Which of 12 films that contain gallium has an ionisation energy of 5.11 eV, within 0.03 eV? The ionisation energy is calculated with PBEsol in VASP, one candidate at a time. Below are the candidates with their band gap, taken from earlier calculations.

| candidate | crystal structure | film | band gap (eV) |
|---|---|---|---|
| GaAl3N4(100) | Pmn2_1 | 7.8 Å | 2.464 |
| Ba3GaN3(0001) | P6_3/m | 5.7 Å | 0.790 |
| Ga3InAs2P2(010) | Cm | 6.0 Å | 0.298 |
| GaBiO3(11-20) | R3c | 8.3 Å | 2.304 |
| GaAlP2(11-20) | R3m | 3.9 Å | 1.960 |
| Ga3InN4(010) | Cm | 8.2 Å | 1.140 |
| GaIn2AsN2(11-20) | P3m1 | 3.6 Å | 1.465 |
| GaInP2(11-20) | P3m1 | 4.0 Å | 1.844 |
| Ga3SbAsP(010) | Cm | 4.1 Å | 1.402 |
| AlGa4Sb2As3(11-20) | R3m | 4.1 Å | 1.363 |
| GaIn3N4(11-20) | R3m | 5.2 Å | 0.514 |
| Ga2AsN(100) | Pmn2_1 | 3.6 Å | 1.973 |

For films that contain gallium, band gap and ionisation energy mostly rise together in earlier results. A larger band gap thus points to a higher ionisation energy. This rule is limited to films that contain gallium.

Ga3SbAsP(010) is calculated first and gives 5.17 eV.

Above target. We move to a smaller band gap and calculate AlGa4Sb2As3(11-20), at 1.363 eV. This gives 5.14 eV.

The result matches the target within the tolerance. The search ends with this crystal after two runs.